The biaxial strain in the (001) plane required for a chosen mean nearest-neighbour distance in In4P3Cl3 (P-1)

The problem is to find the biaxial strain in the (001) plane at which the mean nearest-neighbour distance of In4P3Cl3 (P-1) reaches 2.5975 Å, within 0.0010 Å. Calculations with optB88-vdW in CP2K are used to answer it. Only the settings -2, -1, 0, +1 and +2 % may be used for runs. Intermediate values are not accessible.

We begin at 0 %, which yields 2.5829 Å. We know from physics that stretching a crystal usually moves its atoms apart. With the present value too low, the appropriate next setting is +1 %, and the calculation there gives 2.5898 Å. A straight line through the last two runs reaches the target at about +2.1 %. The nearest available setting is +2 %, which gives 2.5969 Å. The result therefore meets the target within the tolerance. In total, three runs were needed.